On the biaxial strain in the (001) plane required for a given volume per atom of Si2SnO6 (C2)

The aim is to find the biaxial strain in the (001) plane at which the volume per atom of Si2SnO6 (C2) equals 14.60 Å³, within a tolerance of 0.03 Å³. The calculations use rigid-ion Morse in LAMMPS. The set of settings at which calculations were possible is limited to -2.25, -1.5, -0.75 and 0 %.

The starting point is 0 %, for which the calculation returns 14.83 Å³. Given that the present result is too high, and given that stretching a crystal usually gives it more volume, the appropriate next setting is -1.5 %. It gives 14.41 Å³. A linear estimate from the last two runs places the target near -0.82 %. The closest setting that can be used is -0.75 %, and there the value is 14.61 Å³. Since this agrees with the target of 14.60 Å³ to within the tolerance, the search concludes after three runs.